Finding a crystal with a target work function among single layers that contain bromine

Among 12 single layers that contain bromine, we search for one with a work function of 5.46 eV, within 0.06 eV, calculating each candidate in turn with PBE+D3(BJ) in GPAW. Each candidate's mean nearest-neighbour distance comes from earlier calculations and appears in the table below.

| candidate | mean nearest-neighbour distance (Å) |
|---|---|
| TiBr3 | 2.5462 |
| TiBrO | 2.1809 |
| YCBr | 2.1742 |
| WAsBr | 2.6052 |
| ZrTiAs2Br2 | 2.5862 |
| ZrPbPBr | 2.6598 |
| Ta3Br8 | 2.6301 |
| TiPBr | 2.4788 |
| GaCBr | 2.0759 |
| Nb3Br8 | 2.6251 |
| ZrHfAs2Br2 | 2.6784 |
| LaBr2 | 3.0436 |

The search draws on a trend in earlier results for single layers that contain bromine. Those with a larger mean nearest-neighbour distance mostly show a smaller work function. WAsBr goes first, with a work function of 4.35 eV. Since the value lies below the target, we choose GaCBr for its smaller mean nearest-neighbour distance, 2.0759 Å. Its result is 5.47 eV. With that, the search finds its crystal and ends.